# Finding a crystal with a chosen transverse speed of sound among crystals of space group I-4m2 that contain selenium

The aim is to find which of 12 crystals of space group I-4m2 that contain selenium has a transverse speed of sound of 1.71 km/s, to within 0.06 km/s. The transverse speed of sound is calculated with PET-OMat-S in UPET, one candidate at a time.

The table below gives the volume per atom of each candidate, taken from earlier calculations.

```
candidate   volume per atom (Å³)
Sc2AgAsSe2                  28.3
Cd5TeSe4                    31.1
MgHg4Se5                    30.0
Be4CdSe5                    19.5
In2AgAsSe2                  29.2
Mn3SeS2                     23.7
Cd5TeSe2S2                  29.5
Al2CuPSe2                   21.7
CdHgTeSe                    33.4
MgZn2Se2S                   23.5
Be4CdSe3S2                  18.2
Cd5Se2S3                    27.6
```

Earlier results for crystals of space group I-4m2 that contain selenium show that those with a larger volume per atom mostly have a lower transverse speed of sound. This trend, which holds for crystals of space group I-4m2 that contain selenium, guides the choice of candidates. For Mn3SeS2, the first candidate, the transverse speed of sound comes out at 2.27 km/s. Since the result exceeds the target, Cd5Se2S3 is chosen next for its larger volume per atom of 27.6 Å³. Its value is 1.85 km/s. A linear estimate from the last two results places the target at a volume per atom of about 28.9 Å³. The nearest remaining candidate is In2AgAsSe2, at 29.2 Å³, which yields 1.79 km/s. A straight line through the last two results puts the target at a volume per atom of about 31.3 Å³. Of the candidates left, Cd5TeSe4 comes closest (31.1 Å³), and it gives 1.68 km/s. This crystal matches the target within the tolerance and is the one sought.